Which of 11 crystals of space group P-4m2 that contain selenium has a Young's modulus of 52 GPa, within 2 GPa? The Young's modulus is calculated for one candidate at a time with SevenNet-0 in SevenNet. Earlier calculations give the following values of volume per atom for the candidates.

| candidate | volume per atom (Å³) |
|---|---|
| Cd2SeS | 28.1 |
| ZrHf3Se8 | 23.6 |
| Hg2SeS | 28.9 |
| Al3CuAs2Se2 | 22.8 |
| MgCdSe2 | 28.4 |
| Mg2SeS | 25.0 |
| Zr2HfTiSe8 | 23.2 |
| Cd2TeSe | 33.1 |
| GaIn2Cu3Se6 | 24.5 |
| LuTaSe4 | 23.3 |
| Zn2SeS | 21.9 |

Earlier results for crystals of space group P-4m2 that contain selenium show that those with a larger volume per atom mostly have a lower Young's modulus. This guides the choice of candidates. First comes Mg2SeS, whose Young's modulus comes out as 49 GPa. This is too low, so a crystal with a smaller volume per atom comes next: GaIn2Cu3Se6, whose volume per atom is 24.5 Å³. It gives 44 GPa. For GaIn2Cu3Se6, the value moved the wrong way despite the volume per atom, which shows that the volume per atom does not decide everything. The search continues from here. Since the result is too low, the next candidate has a smaller volume per atom. Al3CuAs2Se2, with 22.8 Å³, gives 72 GPa. Next is ZrHf3Se8, with a volume per atom of 23.6 Å³, closest among the remaining candidates to the estimate of 24.0 Å³ from a straight line through the last two results. It gives 49 GPa. A straight line through the last two results puts the target at a volume per atom of about 23.5 Å³. Of the candidates left, LuTaSe4 comes nearest (23.3 Å³), and it gives 50 GPa. The target of 52 GPa is met within the tolerance by this crystal, and no further candidates are needed.